# Screening crystals of space group I4/mmm for a wanted minimum optical phonon frequency

This search covers 9 crystals of space group I4/mmm and looks for a minimum optical phonon frequency of 46 cm⁻¹ within 4 cm⁻¹, using PBEsol as implemented in VASP 6.6.1 for one candidate after another.

For each candidate, the bulk modulus is known from earlier calculations and is given in the following table.

| candidate | bulk modulus (GPa) |
|---|---|
| Pd3Mo | 244.5 |
| Hf2Cu | 131.2 |
| SrLi2Ga2 | 32.2 |
| Cs2HgO2 | 24.8 |
| ScNi2Si2 | 155.4 |
| SrRh2P2 | 95.8 |
| Cs5Sr2Sb3 | 15.5 |
| AgSn3 | 63.3 |
| Sr2SiO4 | 139.9 |

Earlier results tell us that for crystals of space group I4/mmm, the minimum optical phonon frequency is mostly higher when the bulk modulus is higher. That guides the choice here.

We begin with SrLi2Ga2 and obtain 74 cm⁻¹. That is too high, so next we take a crystal with a lower bulk modulus: Cs5Sr2Sb3, whose bulk modulus is 15.5 GPa. It gives 23 cm⁻¹. Drawing a straight line through the last two points, we expect the target near a bulk modulus of 23.0 GPa. So we take Cs2HgO2 (24.8 GPa) and get 47 cm⁻¹. That is within the tolerance, so this is the crystal we were looking for.